# Searching among crystals of space group P6_3mc for a prescribed Debye temperature

Calculations with SevenNet-0 in SevenNet are performed on one candidate at a time to find which of 15 crystals of space group P6_3mc has a Debye temperature of 214.8 K, within 10.0 K.

The mean atomic mass is already known for each candidate and is listed in the following table.

| candidate | mean atomic mass (u) |
|---|---|
| VMnFe4 | 54.9 |
| NbSiC2 | 36.3 |
| CaHgSO | 72.2 |
| CuSeCN | 42.1 |
| ScNbInC | 66.2 |
| ZrHfMn4 | 81.6 |
| TaSiC2 | 58.3 |
| NbMnFe4 | 61.9 |
| MnFe4W | 77.0 |
| LiRuN | 40.7 |
| CaGaAsO | 50.2 |
| CaAlAsO | 39.5 |
| MgAuSn | 113.3 |
| SiC | 20.0 |
| ZrSiC2 | 35.8 |

Earlier results for crystals of space group P6_3mc show that those with a higher mean atomic mass mostly have a lower Debye temperature. This trend was used to guide the choice of candidates.

The search is begun with MgAuSn, giving 118.1 K. The value is too low, and ZrHfMn4, having a lower mean atomic mass of 81.6 u, is therefore examined. It gives 214.0 K. This crystal meets the target within the tolerance and is thus the one being looked for.